Matching a wanted minimum optical phonon frequency in WSi2 (I4/mmm) by changing the shear strain between [110] and [001]

The task is to find the shear strain between [110] and [001] at which WSi2 (I4/mmm) has a minimum optical phonon frequency of 271.1 cm⁻¹, within 0.4 cm⁻¹. I use HISS calculations in the unnamed plane-wave code for it. I can run the calculations at 0, +1.5, +3 and +4.5 % and at no other settings.

I start at 0 % and get 272.0 cm⁻¹. The first run was made at an extreme of the available settings, and the value obtained was too high. Only the settings on one side therefore remain, and +1.5 % is taken next. It gives 271.0 cm⁻¹. That is within the tolerance, and the search stops here. Interpolating between the results, I estimate exactly 271.1 cm⁻¹ at about +1.35 %.